The question is which of 9 crystals of space group R3m reaches a minimum direct gap of 0.66 eV, give or take 0.05 eV. Each candidate gets its own r2SCAN calculation in the unnamed plane-wave code. From earlier calculations we already know the volume per atom for every candidate. The table lists them.

| candidate | volume per atom (Å³) |
|---|---|
| ScAgSeS | 20.668 |
| YSc2AlN4 | 11.393 |
| Al2In3Sb5 | 32.831 |
| YSc2GaN4 | 11.662 |
| MgZn2Cd2Te5 | 32.252 |
| YSc2InN4 | 12.489 |
| Tl3AsSe3 | 30.145 |
| SiSn | 27.174 |
| ZrSnO3 | 14.686 |

Earlier results for crystals of space group R3m show that those with a larger volume per atom mostly have a smaller minimum direct gap. We can use that to guide the choice. Our first calculation is for YSc2InN4, and it gives 1.92 eV. The value being too high, the search turns to SiSn, which has a larger volume per atom (27.174 Å³). Its calculated value is 0.68 eV. This crystal fits, and the search ends after two runs.